# Finding a target formation energy within crystals of space group F-43m

Among 8 crystals of space group F-43m, I search for a formation energy of −2.9519 eV/atom within 0.0900 eV/atom, using PBEsol in VASP for one candidate after another. Earlier calculations provide the mean nearest-neighbour distance for each candidate, as follows.

```
candidate  mean nearest-neighbour distance (Å)
LiTiAlPd                                 2.637
Li2ZnIr                                  2.564
CsRbW4O12                                2.077
HfTiIr4                                  2.714
ScHfNi4                                  2.547
Mg4HfSiO8                                1.870
ZrTaV4                                   2.674
ZnAg2Ge                                  2.787
```

In earlier results for crystals of space group F-43m, the formation energy mostly rises with the mean nearest-neighbour distance, so a larger mean nearest-neighbour distance points to a higher formation energy. I picked candidates on that basis.

Starting with CsRbW4O12, I obtain a formation energy of −2.2240 eV/atom.

To bring the value down, I pick Mg4HfSiO8, with a smaller mean nearest-neighbour distance (1.870 Å), and get −2.9647 eV/atom.

It matches the target of −2.9519 eV/atom, so the search ends with this crystal.